Here the pressure is varied until the density of Fe2PBr (R-3m) comes to 6.8 g/cm³, allowing 0.1 g/cm³ either way. Each run is a revTPSS calculation in VASP. Runs can be set up at 0, 3, 6 and 9 GPa, but not at any setting other than these.

A first run at 0 GPa comes out at 6.3 g/cm³. Here it helps to recall that pressure raises the density. The value is currently too low, so the next run uses 3 GPa and gives 6.5 g/cm³. The result moved toward the target but did not reach it. A run further along, at 6 GPa, gives 6.6 g/cm³. The last step went the right way but not far enough, so the next run is at 9 GPa, further on. It gives 6.8 g/cm³. That is within tolerance of the target, so the search stops here.